## Matching a given minimum direct gap among crystals of three elements

Among 14 crystals of three elements, the one with a minimum direct gap of 0.728 eV, within 0.080 eV, is sought. Candidates are calculated one after another with rVV10, using Quantum ESPRESSO.

Values of mean nearest-neighbour distance from earlier calculations are available for all candidates and are given below.

\begin{tabular}{lr}
\hline
candidate & mean nearest-neighbour distance (Å) \\
\hline
LiZnP (half-Heusler) & 2.50 \\
Ge2Bi2Te5 (P-3m1) & 3.08 \\
InCuO2 (P6\_3/mmc) & 1.95 \\
CdCO3 (R-3c) & 1.51 \\
GaCuO2 (P6\_3/mmc) & 1.92 \\
HSeC2 (C2/c) & 1.38 \\
ZrIN (Pmmn) & 2.44 \\
Sc2Ge2Se5 (P-3m1) & 2.75 \\
HfPtSi (half-Heusler) & 2.66 \\
W3MoTe8 (P-6m2) & 2.78 \\
Ca3H2I4 (I4/mmm) & 2.64 \\
Sn2SeS3 (P3m1) & 2.65 \\
PbBi2Te4 (R-3m) & 3.19 \\
ZnWO4 (I4\_1/a) & 1.87 \\
\hline
\end{tabular}

Previous results for crystals of three elements show mean nearest-neighbour distance and minimum direct gap varying in opposite directions in most cases, those with a larger mean nearest-neighbour distance having a smaller minimum direct gap. This was used to direct the search.

Starting with ZnWO4, the calculated value is 2.057 eV. This result is too high, so a crystal with a larger mean nearest-neighbour distance is taken next: Sc2Ge2Se5, with 2.75 Å. It gives 0.836 eV. A linear estimate based on the two most recent results suggests a mean nearest-neighbour distance near 2.83 Å. Calculated next is W3MoTe8, the nearest remaining at 2.78 Å, giving 0.761 eV. This crystal is therefore the one sought.